The task is to pick, from 11 crystals that contain iodine, a crystal whose band gap is 1.286 eV, within 0.100 eV. The band gap is computed with PBEsol in GPAW 26.7.0, one candidate after another. Before these calculations, the structures had been relaxed with a different method, r2SCAN. Here is the mean atomic mass of every candidate, which is already available.

```json
[
  {"candidate": "CsHgIBr2", "structure": "P4/mmm", "mean atomic mass (u)": 124.04},
  {"candidate": "Li3ICl2", "structure": "I4/mmm", "mean atomic mass (u)": 36.44},
  {"candidate": "AuI", "structure": "zinc blende", "mean atomic mass (u)": 161.94},
  {"candidate": "K2Na2I2O", "structure": "I4/mmm", "mean atomic mass (u)": 56.28},
  {"candidate": "CuI", "structure": "zinc blende", "mean atomic mass (u)": 95.22},
  {"candidate": "AuTe2I", "structure": "Pmma", "mean atomic mass (u)": 144.77},
  {"candidate": "CsPbIBr2", "structure": "P4/mmm", "mean atomic mass (u)": 125.36},
  {"candidate": "RbAuI3", "structure": "C2/m", "mean atomic mass (u)": 132.63},
  {"candidate": "KCdI3", "structure": "cubic perovskite", "mean atomic mass (u)": 106.44},
  {"candidate": "SnH5CI3N2", "structure": "Amm2", "mean atomic mass (u)": 45.37},
  {"candidate": "NaI", "structure": "rock salt", "mean atomic mass (u)": 74.95}
]
```

For crystals that contain iodine, earlier results show that those with a higher mean atomic mass mostly have a smaller band gap. That helps decide which candidate to try next.

The first candidate, AuI, gives 0.000 eV. Too low, so the next choice is CsPbIBr2, whose mean atomic mass is lower at 125.36 u. The result is 1.312 eV. With this result the crystal counts as a match for 1.286 eV, and no further candidates need to be checked.